We searched for the pressure at which the effective electron mass of GaS (R-3m) equals 0.43 mₑ to within 0.01 mₑ. All runs used HSE06+D3 as implemented in VASP. Calculations are available only at 0, 1, 2 and 4 GPa.

The first run, at 0 GPa, gave 0.52 mₑ. The search began at an extreme setting. That run gave a value above the target. All remaining candidates therefore lie on one side. The next run, at 2 GPa, gives 0.45 mₑ.

A further step in the same direction, to 4 GPa, gave 0.42 mₑ. This meets the tolerance. In total, the search required three runs.